Calculations with PBE in VASP 6.6.1 are used to establish the share of Ti replaced by Ge that gives TiO2 (P6_222) a formation energy of -2.264 eV/atom, to within 0.100 eV/atom. Only the settings 0, 33.3, 66.7 and 100 % can be used for runs.

The search is begun at 100 %, where -1.555 eV/atom is found.
The first run was made at an extreme of the available settings, and the value obtained was too high. Only the settings on one side therefore remain, and 33.3 % is taken next. It gives -2.561 eV/atom.
A linear estimate from the last two results places the target near 53 %. The closest setting available is 66.7 %, which yields -2.068 eV/atom.
The search ends without a suitable setting. The neighbouring settings 33.3 % and 66.7 % give results on either side of the target, -2.264 eV/atom, and both lie outside the tolerance. The nearest result, -2.068 eV/atom, belongs to 66.7 %. Linear interpolation places the target at about 53 %.